For Si6GeC (Pm), the biaxial strain in the (001) plane was sought at which the density of states near the Fermi level equalled 0.111 states/eV per atom to within 0.004 states/eV per atom. The runs used PBE in ABINIT 10.8.3. Calculations could be carried out only at -4.5, -3, -1.5 and 0 %.

The first run, at 0 %, gave 0.082 states/eV per atom. The first run sat at one end of the range of settings and fell short of the target. With settings left on one side only, -3 % was chosen next. It gave 0.150 states/eV per atom. A linear estimate from the last two runs put the target at about -1.3 %, so the next run was made at the nearest available setting, -1.5 %. It gave 0.113 states/eV per atom. The tolerance was met at this point, and the search ended.